Which of the 10 crystals that contain gallium reaches a band gap of 0.859 eV, within 0.100 eV? To answer this, HSE06@PBE calculations in GPAW are run for one candidate at a time. All calculations start from structures previously relaxed with PBEsol.

Already known for all candidates, the mean atomic mass is listed below.

| candidate | structure | mean atomic mass (u) |
|---|---|---|
| Cs2Ga2Br3Cl3 | Fmm2 | 75.13 |
| YGa2InO6 | R3 | 43.92 |
| GaBiO3 | R-3 | 65.34 |
| Al2GaIn5As8 | Pm | 81.07 |
| GaBiO3 | R-3c | 65.34 |
| YAlGa2As4 | Pm | 69.38 |
| YAl2Ga2InN6 | P1 | 40.10 |
| AlGa4As4P | Cm | 63.65 |
| GaInCdO4 | R3m | 51.56 |
| BaGaBH2O3 | P6_3/m | 33.48 |

The choice draws on earlier results for crystals that contain gallium: those with a higher mean atomic mass mostly show a smaller band gap.

Starting with GaBiO3 (R-3), the calculation gives 4.124 eV. Too high. Next comes Cs2Ga2Br3Cl3, whose mean atomic mass is higher, at 75.13 u, and its result is 1.502 eV. From a linear estimate through the last two results, the target lies near a mean atomic mass of 77.53 u. The closest remaining candidate is Al2GaIn5As8, at 81.07 u, which gives 0.854 eV. Here the search stops, since this crystal meets the target within the tolerance.